The search covers 14 crystals that contain tin. The goal is a density of 8.93 g/cm³, within 0.20 g/cm³. One by one, candidates get a PBEsol calculation in VASP. The mean atomic mass of every candidate is already known. The table lists it.

| candidate | structure | mean atomic mass (u) |
|---|---|---|
| Si6GeSn | R3m | 45.0 |
| Si4GeSn3 | P3m1 | 67.6 |
| CoAgSn2 | P-3m1 | 101.1 |
| Cu3AuSn4 | P-6m2 | 107.8 |
| Co2NiAuSn4 | P2/m | 106.0 |
| MgZnSn2As4 | Aem2 | 78.3 |
| Ge5Sn | Imm2 | 80.3 |
| LaCeRu2Sn2 | P-6m2 | 119.8 |
| HfGe2SnO6 | P4/m | 53.8 |
| Sr3HfSn2O9 | Cmmm | 54.9 |
| InSn | CsCl type | 116.8 |
| Ca3Ga3GeSn2H3 | R3 | 53.5 |
| Si2SnPbC2 | Imm2 | 67.7 |
| Cd2GeSnP4 | Aem2 | 67.5 |

For crystals that contain tin, earlier results point one way. When the mean atomic mass is higher, the density is mostly higher too. That helps decide which candidate to try.

Cd2GeSnP4 comes first. It gives 4.73 g/cm³. That is too low. So the next crystal should have a higher mean atomic mass. We pick InSn, with 116.8 u. It gives 7.42 g/cm³. The result is below the target. We turn to a crystal with a higher mean atomic mass: LaCeRu2Sn2, at 119.8 u. Its result is 9.12 g/cm³. This is the crystal the search was looking for.